## Finding the biaxial strain in the (001) plane that gives PtSi (Pnma) a chosen strain normal to the plane

We want to find the biaxial strain in the (001) plane at which the strain normal to the plane of PtSi (Pnma) comes to 1.0 %, to within 0.2 %, and use PET-OMAD-S calculations in UPET for this purpose. Runs exist for -2, -1, +1 and +2 % and for no other settings, so the question has to be answered on this grid.

The first run, at +2 %, gives -1.8 %.

Our current result is too low. We know from physics that a crystal that is stretched in a plane usually gets thinner across it. This points to -1 % as the next setting, and the calculation gives 1.0 %.

Since this lies within the tolerance, no further runs are needed. In total the search took two runs.